The maximum zone-centre phonon frequency without LO shift of crystals of space group I-4m2: looking for a match

Calculations with PET-MAD-S 1.6 in UPET are used to identify which of 13 crystals of space group I-4m2 reaches a maximum zone-centre phonon frequency without LO shift of 586 cm⁻¹, within 20 cm⁻¹. The candidates are treated one at a time. Each candidate's bulk modulus is known from earlier work of this kind and is shown in the following table.

```
candidate   bulk modulus (GPa)
VInSi2O8                 218.1
W2Ge3C5                  192.9
Al2GaAsN2                139.0
AlGa2SbP2                 67.5
In2CuAsS2                 64.3
MgZn4Te5                  44.1
In2CuPS2                  68.2
Al2BAs2P                  85.5
GaIn2SbAs2                52.7
In2CuSbS2                 57.2
KAlF4                     26.6
W4BO                     296.3
AlGa2P3                   78.8
```

For crystals of space group I-4m2, earlier work suggests a general tendency: where the bulk modulus is higher, the maximum zone-centre phonon frequency without LO shift is mostly higher as well. The search makes use of this.

Beginning with In2CuPS2, the maximum zone-centre phonon frequency without LO shift is found to be 337 cm⁻¹. The last result lies below the target, which points to a crystal with a higher bulk modulus. Al2GaAsN2, at 139.0 GPa, produces 626 cm⁻¹. The result exceeds the target, and the search turns to a lower bulk modulus. The choice is Al2BAs2P, at 85.5 GPa, which yields 593 cm⁻¹. The result identifies this crystal as the one sought, which concludes the search.